Using EV93 in VASP, we calculate the refractive index of 8 crystals that contain sodium in sequence until one reaches 1.564 within 0.020. Prior relaxation of the structures used PBEsol. Below, each candidate is given with its band gap from prior calculations.

\begin{tabular}{lrr}
\hline
candidate & structure & band gap (eV) \\
\hline
NaMg2AlSe4 & I-42m & 3.3 \\
Na2GaH4ClO4 & P4/nmm & 4.9 \\
NaAl2AgSe4 & I-4 & 2.3 \\
Na2AlH4ClO4 & P4/nmm & 5.4 \\
Na2ScH4ClO4 & P4/nmm & 5.3 \\
NaAlSe2 & I-42d & 3.3 \\
Na2BH4ClO4 & P4/nmm & 5.6 \\
Na2InH4ClO4 & P4/nmm & 4.0 \\
\hline
\end{tabular}

Guided by earlier results for crystals that contain sodium, in which the refractive index is mostly lower where the band gap is larger, the search proceeds accordingly.

The first candidate is Na2BH4ClO4, with a refractive index of 1.519. To raise the result, the search moves to a smaller band gap with Na2AlH4ClO4 (5.4 eV), which gives 1.507. Contrary to the expected trend, Na2AlH4ClO4 moves the result away from the target. The band gap is clearly not the whole story. To raise the result, the search moves to a smaller band gap with Na2ScH4ClO4 (5.3 eV), which gives 1.556. This crystal meets the target of 1.564 within the tolerance, so the search stops here.